I look for the pressure that gives ScAg (CsCl type) a Fermi velocity of 4.565 ×10⁵ m/s, within 0.004 ×10⁵ m/s. Method: PBEsol, run in the unnamed code. Only 0, 2.5, 5, 7.5 and 10 GPa can be computed, so I stay with those.

At 0 GPa the result is 4.494 ×10⁵ m/s. I started at one end of the available settings and the value was too low. Every remaining setting lies on one side. With 5 GPa the value is 4.545 ×10⁵ m/s. A straight line through the last two runs reaches the target at about 7.0 GPa. The nearest setting available is 7.5 GPa, which gives 4.563 ×10⁵ m/s. That meets the target of 4.565 ×10⁵ m/s, and I end the search.